### A search among crystals of space group P2/m for a given Young's modulus

The aim of this search is to find which of 9 crystals of space group P2/m has a Young's modulus of 201.06 GPa, within 6.00 GPa. The Young's modulus is calculated for one candidate at a time with PBE in the unnamed code.

The candidates and their mean nearest-neighbour distances, as known from earlier calculations, are summarised below.

```
candidate	mean nearest-neighbour distance (Å)
Mg3CuO4	2.105
ScAlIn2N4	2.205
BaMgCd4Sb4	2.980
Ca3Mg3N4	2.141
Mg3Zn3N4	1.979
BaCaCd4Sb4	3.000
BaSrCd4Sb4	3.025
TiTaAl8	2.790
Pb4TeSeS2	3.051
```

The choice among the candidates draws on earlier results for crystals of space group P2/m, in which those with a larger mean nearest-neighbour distance mostly have a lower Young's modulus. The search started from BaSrCd4Sb4, for which the calculated Young's modulus is 44.70 GPa. Because the result is too low, a candidate with a smaller mean nearest-neighbour distance followed, namely Mg3CuO4 with 2.105 Å. The calculated value is 198.79 GPa. This crystal meets the requirement, and the search is accordingly closed.